## Finding the wanted bulk modulus among crystals that contain zirconium

Which of 11 crystals that contain zirconium has a bulk modulus of 141.71 GPa, to within 4.00 GPa? I answer it with PET-OMAD-S in UPET, one candidate after another. The mean nearest-neighbour distance of each candidate is known from earlier calculations and appears in the table below.

```
candidate                  mean nearest-neighbour distance (Å)
ZrTi3Si4 (Pm)                                            2.497
ZrHfSi2SeS (Imm2)                                        2.621
ZrS (WC type)                                            2.610
Zr2AlB6 (R-3m)                                           2.001
ZrNb2MoN4 (P-6m2)                                        2.173
ZrNi2Si2 (I4/mmm)                                        2.375
ScZrNi4Si4 (Cmmm)                                        2.377
Zr7HfC2N6 (Pm)                                           2.266
Zr2Hf2Si4Se3S (I4mm)                                     2.640
Zr2HfCN2 (Imm2)                                          2.273
SrZrO3 (cubic perovskite)                                2.235
```

Among crystals that contain zirconium, a larger mean nearest-neighbour distance mostly goes with a lower bulk modulus, according to earlier results. That guides which candidate I try.

First comes Zr2Hf2Si4Se3S. Its bulk modulus is 116.92 GPa. Too low, so I move to a smaller mean nearest-neighbour distance. ZrTi3Si4 has 2.497 Å and comes out at 142.61 GPa. That is within the tolerance, so this is the crystal the search was for.